This memo describes a search for the pressure at which VSi5C6 (P-4m2) has a change in volume per atom of −3.46 %, with a tolerance of 0.20 %. The calculations use PBE in VASP. Only the following settings can be evaluated: 2.5, 5, 7.5 and 10 GPa.

The first run, at 5 GPa, gives −2.27 %. This is above the target. As a single run does not show in which direction to move, a second run is made at 7.5 GPa. It gives −3.32 %. This meets the tolerance, and the search is complete after two runs.